### Adjusting the thickness of a film with (010) faces to reach a required mean nearest-neighbour distance of Nb2As3P (Cm)

For Nb2As3P (Cm), the thickness of a film with (010) faces is sought at which the mean nearest-neighbour distance comes to 2.5052 Å (within 0.0020 Å). Calculations with PET-OMAD-S in UPET were used for this. Apart from 5, 6.7, 8.3 and 10 Å, no settings are accessible to the runs.

A first calculation was made at 6.7 Å, giving 2.5262 Å. As the result is too high and the direction is not yet clear from one point, 5 Å was tried as well. This gives 2.5048 Å. The target of 2.5052 Å is thus met within tolerance, and the search stops here.